Search over pressure for a target c-axis product of resistivity and mean free path of OsO2 (rutile)

Target: a c-axis product of resistivity and mean free path of 15.91 ×10⁻¹⁶ Ω m² (tolerance 0.02 ×10⁻¹⁶ Ω m²) for OsO2 (rutile), to be reached by adjusting the pressure. Method PBEsol, code unnamed. The choice of setting is restricted to 0, 5, 10 and 15 GPa.

At 0 GPa, the result is 16.03 ×10⁻¹⁶ Ω m². Because the first run sat at the edge of the range and its value was too high, the search can only move in one direction. 5 GPa is next and yields 15.90 ×10⁻¹⁶ Ω m². This matches the target within tolerance. Two runs in total. Exactly 15.91 ×10⁻¹⁶ Ω m² corresponds to roughly 4.62 GPa, interpolated between the runs.